GLLB-SC calculations in GPAW 26.7.0, done one candidate at a time, are used to find which of 11 crystals that contain antimony has a band gap within 0.070 eV of 0.366 eV. The crystal structures used here had been relaxed beforehand with PBEsol. Each candidate is listed with its mean atomic mass, which is known beforehand.

| candidate | mean atomic mass (u) |
|---|---|
| Mg3Sb2 (Pn-3m) | 63.3 |
| ScSnSbS4 (I-4m2) | 59.1 |
| Al2SbAs (P-4m2) | 62.7 |
| GaSb (zinc blende) | 95.7 |
| ScPdSb (half-Heusler) | 91.0 |
| Li3Sb (Fm-3m) | 35.6 |
| Ca3Sb2 (P-3m1) | 72.8 |
| Al5GaSb6 (P3m1) | 77.9 |
| Li2NbSbO6 (R-3) | 32.5 |
| Ge2BiSbTe5 (Cm) | 123.8 |
| Na3SbSe4 (I-43m) | 63.3 |

The choice is guided by earlier results for crystals that contain antimony, in which a higher mean atomic mass mostly goes with a smaller band gap.

First, Al2SbAs is calculated, with a result of 1.487 eV. The value is too high. Al5GaSb6, whose mean atomic mass is higher at 77.9 u, comes next and gives 1.026 eV. A linear estimate from the last two results places the target near a mean atomic mass of 99.7 u. The nearest remaining candidate is GaSb (95.7 u), which yields 0.338 eV. With this result inside the tolerance, the search stops here, after three runs.